This search seeks the share of In replaced by Al at which the mean nearest-neighbour distance of MgIn4CdS8 (F-43m) equals 2.540 Å within 0.006 Å, computed with r2SCAN in VASP. The accessible settings are restricted to 0, 25, 50, 75 and 100 %.

The run at 25 % returns 2.496 Å. The result lies below the target. To find the direction, we calculate at 0 % and obtain 2.541 Å. The result lies within tolerance, so the search stops after two runs.